In-plane stress of FeC5O5 (C2/c) as a function of biaxial strain in the (100) plane

The task: find the biaxial strain in the (100) plane at which the in-plane stress of FeC5O5 (C2/c) comes to 0.20 GPa, within 0.05 GPa. The runs use r2SCAN+D3(BJ) in the unnamed code. For this search, the available settings are -2.4, -1.2, +1.2 and +2.4 %. Values in between cannot be calculated.

Run one is at -1.2 %. It yields -0.25 GPa.

We know that more stretching needs more tensile stress. The current value is too low. This points to +1.2 % as the next setting. The result is 0.23 GPa. The result matches 0.20 GPa within the tolerance. We stop here.